We look for the share of Ni replaced by Al that brings the maximum atomic spin moment of NiPd (R-3m) to 0.47 μB, to within 0.02 μB, calculating with PBE in FLEUR MaX-R8.1. The calculations start from structures that had already been relaxed with LDA. Calculations were possible only at 0, 6.25, 12.5 and 25 %.

Starting with 12.5 %, we get 0.76 μB.

This is too high, but a single point does not show the direction, so we make a second run at 6.25 %. The result is 0.81 μB.

Since the result moved away from the target, we try the other side at 25 %. The result is 0.48 μB.

The result is within the tolerance, so the search is complete after three runs in total.

The table below lists all the runs described above, in the order in which they were made.

```json
[
  {"share replaced (%)": 12.5, "max. spin moment of an atom (μB)": 0.76},
  {"share replaced (%)": 6.25, "max. spin moment of an atom (μB)": 0.81},
  {"share replaced (%)": 25, "max. spin moment of an atom (μB)": 0.48}
]
```